Target: density of Ni4Pt4Si7Ge (Pm) equal to 10.192 g/cm³ (tolerance 0.020 g/cm³). Varied: biaxial strain in the (001) plane. Method: PBEsol, SIESTA. The permitted settings are -3.6, -2.4, -1.2 and 0 %. No other values can be requested.

Run 1: -1.2 %, result 9.928 g/cm³. Value so far: too low. Physically, stretching a crystal usually lowers its density. The search therefore moves to -3.6 %, with the result 10.202 g/cm³. That lies within the tolerance, so no further runs are made.